Of 11 point defects in crystals that contain molybdenum, one with a substitution energy of −1.6 eV, within 0.1 eV, is sought. Each candidate is calculated in turn with PET-MAD-S 1.6 in UPET. The table lists the change in volume per atom of each candidate as obtained in earlier calculations.

```
candidate  crystal structure                      defect  change in volume (%)
WMo7N8                  Pmm2  Sn-doped, cell of 32 atoms                 2.689
Mo4BP2C                P-3m1  As-doped, cell of 32 atoms                 0.730
ReMoO6                  P4mm   V-doped, cell of 32 atoms                 0.013
MoSi2C3                 P3m1   B-doped, cell of 48 atoms                 0.412
HfMoN2                 P-6m2  Zr-doped, cell of 36 atoms                 0.258
Mg2MoN2Cl              P-6m2   W-doped, cell of 24 atoms                 0.422
TiMoC                   P3m1   B-doped, cell of 27 atoms                 0.637
Ta2NbWMo2               Cmm2  Hf-doped, cell of 24 atoms                 0.597
Re3MoO12                Pmmm   V-doped, cell of 32 atoms                −0.174
TiMoCN                  P3m1   B-doped, cell of 32 atoms                 0.661
Mo5SiB2               I4/mcm   P-doped, cell of 32 atoms                 1.436
```

The choice is guided by earlier results for point defects in crystals that contain molybdenum, in which those with a larger change in volume per atom mostly also have a higher substitution energy.

1. Run 1, B-doped MoSi2C3: 0.6 eV.
2. Since the last result is too high, the next candidate has a smaller change in volume per atom: V-doped Re3MoO12, at −0.174 %, giving −1.6 eV.

This crystal is the one sought, and the search ends.